The question is which biaxial strain in the (0001) plane gives Rh3Pb2S2 (R-3m) a mean nearest-neighbour distance of 2.4944 Å, allowing 0.0004 Å. It is settled by MACE-MPA-0 calculations in MACE. The data cover the settings -2, -1, 0, +1 and +2 % and no others.

The search begins at 0 %, with a result of 2.4923 Å.

Given that stretching a crystal usually moves its atoms apart, and that the present result is too low, the search continues with +1 %. The value there is 2.4945 Å. The search is complete after two runs, since the result lies within the tolerance.